Which of the crystals of space group P6_222 has the wanted density

The question is which of 14 crystals of space group P6_222 reaches a density of 6.00 g/cm³ within 0.30 g/cm³. Each candidate gets its own PBE calculation in VASP.

For each candidate the table gives the known mean atomic mass.

```
candidate  mean atomic mass (u)
B                            11
NbSi2                        50
WSi2                         80
Si                           28
BeAl2                        21
TaGe2                       109
MgGeC2                       30
GaN                          42
MoSi2                        51
B2Br                         34
CdSe                         96
SiC                          20
BP                           21
InP                          73
```

Among crystals of space group P6_222, a higher mean atomic mass has mostly gone with a higher density in earlier results, so I let that guide which candidate to try. The first run, on BP, gives 3.20 g/cm³. Too low, so I move to a higher mean atomic mass and pick MoSi2 (51 u). The result is 6.22 g/cm³. So this is the one, found after two runs.